## Crystals of space group P-43m screened by elastic constant C11

We have 10 crystals of space group P-43m to choose from. We want one with an elastic constant C11 of 68.14 GPa, give or take 3.00 GPa. Each candidate is calculated in turn with LDA in GPAW. First, the mean nearest-neighbour distance of every candidate. Earlier calculations give these values:

```
candidate  mean nearest-neighbour distance (Å)
AlGa3P4                                 2.3508
Si7Ge                                   2.3479
Si3As4                                  2.3870
In4SbAs3                                2.6367
Sn3As4                                  2.6269
Cu3AsSe4                                2.3532
Al4As3P                                 2.3982
NbAg3S4                                 2.3776
Si4Ge3C                                 2.1317
Si7Sn                                   2.3803
```

Earlier results give us a rule of thumb for crystals of space group P-43m. When the mean nearest-neighbour distance is larger, the elastic constant C11 is mostly lower. This guides which candidate we try.

First up is Si3As4, with an elastic constant C11 of 110.12 GPa. The result is too high. We move to a larger mean nearest-neighbour distance and take Sn3As4 (2.6269 Å). It gives 67.77 GPa. Sn3As4 gives 67.77 GPa. That meets the target of 68.14 GPa. It took two runs.